Which of 10 crystals of space group P4/mmm has a formation energy of -2.76 eV/atom, within 0.10 eV/atom? We calculate the formation energy with MACE-MPA-0 in MACE 0.3.16, one candidate at a time. The mean nearest-neighbour distance of each candidate is known from earlier calculations and is listed below.

| candidate | mean nearest-neighbour distance (Å) |
|---|---|
| TiNbO4 | 2.146 |
| Nb2CoCu | 2.694 |
| TaVC2 | 2.168 |
| NaYBiI | 3.168 |
| CaRhSO2 | 2.244 |
| Sr2TiSnO6 | 2.152 |
| Ni2SiGe | 2.472 |
| Cu2AuSn | 2.797 |
| Ba2TaAlO6 | 2.156 |
| FeMo | 2.533 |

Among crystals of space group P4/mmm, earlier results suggest that the formation energy is mostly higher when the mean nearest-neighbour distance is larger. The search makes use of this trend.

First, we calculate FeMo. The result is 0.18 eV/atom.

Since the result is above the target, we look for a smaller mean nearest-neighbour distance. TiNbO4, at 2.146 Å, gives -2.70 eV/atom.

This crystal is the one we were looking for, so the search ends after two runs.